Which of 13 crystals that contain sodium has a band gap of 3.08 eV, within 0.20 eV? We calculate the band gap of one candidate at a time with PBEsol in GPAW 26.7.0. Earlier calculations already give the formation energy of each candidate, listed below.

```
candidate            formation energy (eV/atom)
NaSr2OsS6 (Fm-3m)                        -0.780
Na3AsSe4 (P-42_1c)                       -0.678
Na2AlAuCl6 (P4/mmm)                      -1.201
NaLi3Se2 (Cmme)                          -0.895
NaAlGe (P4/nmm)                          -0.190
Cs2NaGaF6 (Fm-3m)                        -2.819
NaBH4 (Cmcm)                             -0.312
Na3Y3Se2S4 (P-1)                         -1.845
RbNa5 (P-3m1)                             0.035
NaAg3S2 (Ibam)                           -0.302
NaCu3O2 (R-3m)                           -0.594
KNaHCl (I-4m2)                           -0.999
Na4SrCS (P-6m2)                           0.103
```

In earlier results for crystals that contain sodium, candidates whose formation energy is higher mostly have a band gap that is smaller. This guides which one the search tries.

For NaLi3Se2, the first candidate, the calculation returns 1.59 eV. Too low. We turn to Na3Y3Se2S4, whose formation energy is lower at -1.845 eV/atom, and obtain 1.99 eV. To raise the value, we try Cs2NaGaF6, with a formation energy of -2.819 eV/atom, which is lower. It returns 6.06 eV. The search rule and the data collected over three runs agree on where to look: a formation energy between -2.819 eV/atom and -1.845 eV/atom. The list of untried candidates, however, holds nothing in that interval, and the search ends there. Of all the crystals tested, Na3Y3Se2S4 comes closest, with 1.99 eV.